Finding the biaxial strain in its plane that gives BiSbTeSe2 (single layer) a wanted band gap

The question here is which biaxial strain in its plane gives BiSbTeSe2 (single layer) a band gap of 1.169 eV, within 0.010 eV. We calculate the band gap with r2SCAN, using the unnamed code. The calculations are possible at -2, -1, 0, +1 and +2 % and at no other setting.

The first run, at +1 %, gives 1.049 eV. This is too low, and one run does not show which way to move, so we make a second run at 0 %. It gives 1.112 eV. We fit a straight line to the last two runs and find the target at roughly −0.9 %. Running at −1 %, the nearest available setting, gives 1.175 eV. This meets the target of 1.169 eV within the tolerance, and the search finishes after three runs.